Finding the shear strain between [001] and [010] that gives CoPd (Pm) the wanted mean nearest-neighbour distance

The question here is at which shear strain between [001] and [010] the mean nearest-neighbour distance of CoPd (Pm) reaches 2.5760 Å, within 0.0020 Å. I answer it with calculations using MEAM in LAMMPS. Runs are possible only at the following settings: 0, +2.25, +4.5 and +6.75 %.

First run: at +6.75 %, the value is 2.5575 Å. The starting point was the extreme setting, and the value it produced was too low. Because no setting lies further out, the remaining candidates are all on one side. Running +4.5 % gives 2.5752 Å. That meets the target: at +4.5 % the value is 2.5752 Å, close enough to 2.5760 Å. The search took two runs.